Using SevenNet 0.13.0 with SevenNet-l3i5, we vary the biaxial strain in the (001) plane for LuYNi4Si4 (C2/m) until its volume per atom comes to 14.490 Å³, within 0.030 Å³. We can run the calculation at -1.5, -0.75, 0, +0.75 and +1.5 %, but not at any other setting.

The search begins at +0.75 %, which gives 14.883 Å³. The current result is too high, and stretching a crystal usually gives it more volume. The search accordingly continues with -0.75 % and obtains 14.631 Å³.

The straight line through the last two results meets the target at roughly -1.59 %. Running at the nearest setting, -1.5 %, gives 14.507 Å³. With this, the target is met and the search is complete.

Table of runs to date, in the order performed:

| strain (%) | volume per atom (Å³) |
|---|---|
| 0.75 | 14.883 |
| -0.75 | 14.631 |
| -1.5 | 14.507 |